Which pressure brings the lattice parameter a of VC (rock salt) to 4.09 Å? We accept anything within 0.01 Å. To find out, we run optB88-vdW in CP2K. Nothing between the listed points is computed. The available settings are 0, 5, 10, 15 and 20 GPa.

The search begins at 0 GPa, which gives 4.17 Å. The value came out too high. What we know is that pressure usually shortens the lattice parameters. So 5 GPa is the sensible next step. It gives 4.15 Å. From a straight line through the last two runs, the target sits at roughly 20.0 GPa. Running at 20 GPa, the closest option, gives 4.09 Å. That is close enough to the target. The search took three runs.